## Matching a target density within crystals that contain tellurium

Task: among 11 crystals that contain tellurium, find one with a density of 5.684 g/cm³, within 0.200 g/cm³. Method: PBEsol. Program: VASP. One candidate per run.

Known mean atomic mass of the candidates:

```
candidate     structure  mean atomic mass (u)
TlFeNiTe2         I-4m2                   115
Ga2Te3             Imm2                   104
Zn2Cd2TeSe2S         P2                    84
HfSnTe4           P-4m2                   135
Ca4TeSe3             Cm                    66
KVTeO              Pmm2                    58
Zn6TeSe3S2           C2                    68
YAgTe2          P-42_1m                   113
SnPb4Te4Se          R3m                   154
Cd2TeSe              C2                   108
Ca2TeS             R-3m                    60
```

Guide for the search: in earlier results for crystals that contain tellurium, the density is mostly higher where the mean atomic mass is higher. The first candidate, YAgTe2, gives 6.660 g/cm³. This is too high. The next choice is Zn2Cd2TeSe2S, whose mean atomic mass is lower, at 84 u. It gives 5.440 g/cm³. The result is too low. Next is a crystal with a higher mean atomic mass: Ga2Te3, with 104 u. It gives 5.665 g/cm³. The result is within the tolerance. This crystal is the answer. The search took three runs.